Out of 15 point defects in crystals that contain mercury, one with a change in volume per atom of −5.2 % is sought, within 0.2 %. Each candidate is calculated in turn with SevenNet-l3i5 in SevenNet. Known values of the distance to the site's neighbours, from earlier calculations, are listed for each candidate below.

```
candidate     crystal structure                                                              defect  mean distance to neighbours (Å)
ZnHgSe2                     R3m  Ga-doped, −1% biaxial strain in the (0001) plane, cell of 28 atoms                            2.453
Cu2HgSnSe4                I-42m                                          Bi-doped, cell of 40 atoms                            2.793
Ba2Hg3Pd7O14               C2/m                                          Sn-doped, cell of 26 atoms                            2.041
Cd2Hg2Te3Se                 R3m                                          Sb-doped, cell of 32 atoms                            2.980
Cd3HgTe4                    R3m                                          Se-doped, cell of 32 atoms                            2.742
GaCuHg2Se4                  I-4                                          Ni-doped, cell of 40 atoms                            2.319
MgHgTeSe                    R3m                                          Cu-doped, cell of 28 atoms                            2.509
ZnCdHgS3                   P3m1                                                            8.33% Sb                            2.667
Cu2HgSnTe4                I-42m                                                              10% Pb                            3.086
Zn3Hg3TeSe5                P3m1                                                              20% Bi                            2.909
Ag2HgGeTe3S                  Cm                                           P-doped, cell of 32 atoms                            2.422
GaCuHg2Te4                  I-4                                          Mg-doped, cell of 40 atoms                            2.806
Cu2HgSiTe4                I-42m                                          Se-doped, cell of 32 atoms                            2.536
HgSb2O6                   P-31m                                          Si-doped, cell of 27 atoms                            1.817
Zn2Hg2SeS3                 P3m1                                          Sb-doped, cell of 32 atoms                            2.634
```

Among point defects in crystals that contain mercury, a larger distance to the site's neighbours mostly goes with a larger change in volume per atom, according to earlier results. The search uses this as a guide.

For a start, P-doped Ag2HgGeTe3S is taken. Its change in volume per atom is −0.3 %. The result is above the target. A crystal with a smaller distance to the site's neighbours is next, Si-doped HgSb2O6 at 1.817 Å, and it gives −5.2 %. That matches the target of −5.2 %, so this is the crystal sought. The search stops here.